Our goal is a band gap of 3.2 eV, within 0.1 eV, among 10 crystals that contain zinc. We run PBEsol in VASP on one candidate at a time. Earlier calculations give the mean nearest-neighbour distance for each of the candidates, as listed below.

```
candidate  structure  mean nearest-neighbour distance (Å)
MgZnO2          Amm2                                2.110
Hf2ZnGeO6         R3                                2.056
Zn3Pt3Ge2        R3m                                2.491
Zn3Te2Se      I4/mmm                                2.679
Zn2Te3O8        C2/c                                1.939
Mg4ZnCdO6       C2/m                                2.077
Ta2ZnO6     P4_2/mnm                                1.993
ZnSnBi2O6         R3                                2.093
ZnAlGa          P4mm                                2.672
La6ZnPbC2     P4/mmm                                2.775
```

We can use a trend from earlier results here. For crystals that contain zinc, those with a larger mean nearest-neighbour distance mostly have a smaller band gap.

The search begins with MgZnO2. Its band gap is 1.8 eV. Too low. We pick Zn2Te3O8, whose mean nearest-neighbour distance is smaller at 1.939 Å, and obtain 3.2 eV. Zn2Te3O8, with 3.2 eV, meets the target of 3.2 eV. That took two runs.